The study searches 13 crystals of two elements for one with a density of 10.72 g/cm³, within 0.60 g/cm³. We compute the density for one candidate after another, using r2SCAN in GPAW 26.7.0. For every candidate, we know the mean atomic mass in advance, as the table shows.

| candidate | structure | mean atomic mass (u) |
|---|---|---|
| LiBr | CsCl type | 43.4 |
| LiBr | zinc blende | 43.4 |
| GaSe | rock salt | 74.3 |
| HfAu2 | I4/mmm | 190.8 |
| Si5C | P-3m1 | 25.4 |
| SiGe7 | Cmm2 | 67.1 |
| HfGa2 | P6/mmm | 106.0 |
| TaIr3 | Cu3Au type | 189.4 |
| ScF3 | ReO3 type | 25.5 |
| RuSi | NiAs type | 64.6 |
| Au5Sn | F-43m | 183.9 |
| CO2 | P6_422 | 14.7 |
| PbO2 | Pa-3 | 79.7 |

Earlier results for crystals of two elements show that those with a higher mean atomic mass mostly have a higher density. This guides the choice of candidates.

For LiBr (zinc blende), the first candidate, we obtain a density of 2.85 g/cm³. Too low. The next candidate, HfGa2, has a higher mean atomic mass (106.0 u) and yields 10.15 g/cm³. HfGa2 meets the target with 10.15 g/cm³, after two runs.